# Matching a wanted linear thermal expansion coefficient at 300 K within crystals that contain antimony

The question is which of 10 crystals that contain antimony has a linear thermal expansion coefficient at 300 K of 12.4 ×10⁻⁶/K, within 0.4 ×10⁻⁶/K. I calculated the linear thermal expansion coefficient at 300 K one candidate at a time with PBEsol in VASP.

For each candidate, the formation energy is known from earlier calculations and is shown below.

| candidate | formation energy (eV/atom) |
|---|---|
| Al3SbP2 (P3m1) | −0.3461 |
| Ca3SbN (Pm-3m) | −1.1804 |
| Ga4SbAs3 (P-43m) | −0.2387 |
| SrCaMg4Sb4 (C2/m) | −0.7336 |
| Ti3Sb (Pm-3n) | −0.4396 |
| LiMgSb (half-Heusler) | −0.3783 |
| Mg4AgPd3Sb4 (P-43m) | −0.5444 |
| GaSb (wurtzite) | −0.1071 |
| VFeSb (half-Heusler) | −0.2725 |
| Al2SbAs (R3m) | −0.2341 |

Earlier results for crystals that contain antimony suggest that the linear thermal expansion coefficient at 300 K is mostly smaller when the formation energy is higher. That guided my choice.

1. For Al3SbP2, my first candidate, the linear thermal expansion coefficient at 300 K is 2.9 ×10⁻⁶/K.
2. That is too low. The next candidate has a lower formation energy. It is Ca3SbN, at −1.1804 eV/atom, and it gives 12.6 ×10⁻⁶/K.

This is the one, and the search ends here.